## Screening crystals of three elements by density

Candidates from a set of 13 crystals of three elements are calculated one at a time with optB88-vdW in CP2K 2026.2, until one shows a density of 4.17 g/cm³ within 0.20 g/cm³.

The following table gives the mean atomic mass of each candidate, available before the search.

```
candidate          mean atomic mass (u)
ZrSeS (R3m)                        67.4
Sc2GeTe4 (R3m)                     96.1
Ga2Ge2Te5 (P-3m1)                 102.5
Cd3Pt2Sn (R3m)                    141.0
TaNbP2 (Pmm2)                      84.0
MoSnSe4 (P-3m1)                    88.4
NbWMo6 (Pmmm)                     106.6
NbSi3C4 (P3m1)                     28.2
K2PdSe2 (Immm)                     68.5
In5CuSe8 (F-43m)                   90.7
SrPd2As2 (I4/mmm)                  90.1
LiAlS2 (I-42d)                     24.5
NbNiSi4 (F222)                     44.0
```

For crystals of three elements, earlier results link a higher mean atomic mass to a higher density in most cases, which directs the search.

For LiAlS2, the first candidate, we obtain a density of 2.06 g/cm³.

Being below the target, this points to a crystal with a higher mean atomic mass, and ZrSeS, at 67.4 u, yields 4.62 g/cm³.

The value exceeds the target, and we choose NbNiSi4, whose mean atomic mass is lower at 44.0 u. It gives 5.12 g/cm³.

Here NbNiSi4 breaks the expected trend, ending further from the target, and mean atomic mass therefore cannot decide alone. The search continues. Since the result is too high, the next candidate has a lower mean atomic mass. For NbSi3C4 (28.2 u), we obtain 4.08 g/cm³.

This crystal therefore matches the target of 4.17 g/cm³, and the search stops after four runs.